Identifying a crystal of suitable formation energy among crystals of space group C2/c

Among 8 crystals of space group C2/c, the aim is to find one whose formation energy equals -1.14 eV/atom to within 0.05 eV/atom. Candidates are calculated one after another with r2SCAN+D3(BJ) in GPAW. The candidates and their known mean atomic mass are listed in the table below.

| candidate | mean atomic mass (u) |
|---|---|
| AsS | 53.5 |
| TiBr4 | 73.5 |
| RuO4 | 33.0 |
| VS4 | 35.8 |
| Sb2Te3 | 125.3 |
| TiCl4 | 37.9 |
| VSe4 | 73.4 |
| HgPSe3 | 93.7 |

Within crystals of space group C2/c, earlier results link a higher mean atomic mass to a higher formation energy in most cases. The candidates are chosen accordingly.

1. For TiCl4, the first candidate, the calculation gives -1.87 eV/atom.
2. To raise the value, the next candidate is TiBr4, with a higher mean atomic mass of 73.5 u. Its result is -1.57 eV/atom.
3. From a linear estimate, the target corresponds to a mean atomic mass of about 124.5 u. The search continues with Sb2Te3, whose mean atomic mass of 125.3 u is nearest, and obtains 0.01 eV/atom.
4. A linear estimate from the last two results puts the target near a mean atomic mass of 87.6 u. The nearest remaining candidate is HgPSe3 (93.7 u), which yields -0.20 eV/atom.

The search ends without a match. According to the results obtained and the rule guiding the search, the wanted crystal should have a mean atomic mass between 73.5 u and 93.7 u, yet no candidate still untried falls in this range. The nearest value, -1.57 eV/atom, belongs to TiBr4.